At which share of Ge replaced by Si does the lattice parameter c of K3AuGe4 (Pmmn) come to 5.937 Å, within 0.009 Å? This was determined from PET-MAD-S 1.6 calculations performed in UPET. Runs are available at 0, 37.5, 62.5, 75 and 100 % and at no other settings.

We began at 75 %, which yielded 5.980 Å.

As this exceeds the target and the direction of change was not yet known, we performed a further calculation at 100 %, which yielded 5.938 Å. The target is satisfied at 100 %, where the value is 5.938 Å. This required two runs.